I wanted to find the biaxial strain in the (0001) plane at which the volume per atom of TiSiC2 (P6_3mc) reaches 11.827 Å³, within 0.040 Å³, using PBEsol calculations in Quantum ESPRESSO 7.5. Calculations can be carried out at -1.5, 0, +1.5 and +3 % and at no other setting.

The first run, at 0 %, gave 11.564 Å³. At this point the result is too low. I know that stretching a crystal usually gives it more volume, so the next setting to try is +3 %. It gave 12.058 Å³. The linear estimate from the two latest runs is +1.6 %. Taking the nearest setting, +1.5 %, I obtained 11.813 Å³. The result lies within the tolerance of the target, so no further runs are needed.